### Selecting from crystals of space group Fm-3m by elastic constant C11

The question here is which of the 10 crystals of space group Fm-3m comes to an elastic constant C11 of 281.62 GPa, to within 10.00 GPa. Calculations are done one candidate at a time, with SevenNet-l3i5 in SevenNet 0.13.0. Earlier calculations give the following values of formation energy for the candidates:

| candidate | formation energy (eV/atom) |
|---|---|
| Sr2TiPbO6 | -2.37 |
| NaHf2BiO6 | -2.53 |
| Ba2MgTeO6 | -2.27 |
| Cs3HoBr6 | -1.94 |
| Sr3Ga | -0.02 |
| Ca3Ga | -0.15 |
| Ba2ZrTiO6 | -3.16 |
| CaLaRu2O6 | -1.81 |
| BaSrZr2O6 | -3.21 |
| Ba2NbRuO6 | -2.34 |

Among crystals of space group Fm-3m, a higher formation energy has mostly gone with a lower elastic constant C11 in earlier results. The search used this as a guide. Starting with Cs3HoBr6, the calculated elastic constant C11 is 29.63 GPa. As the result falls short of the target, the next candidate has a lower formation energy. BaSrZr2O6 (-3.21 eV/atom) yields 302.19 GPa. Taking the last two results as points on a straight line places the target at a formation energy near -3.11 eV/atom. With -3.16 eV/atom, Ba2ZrTiO6 is the nearest remaining candidate. It gives 279.39 GPa. As this is close enough to the target of 281.62 GPa, no further crystals were examined.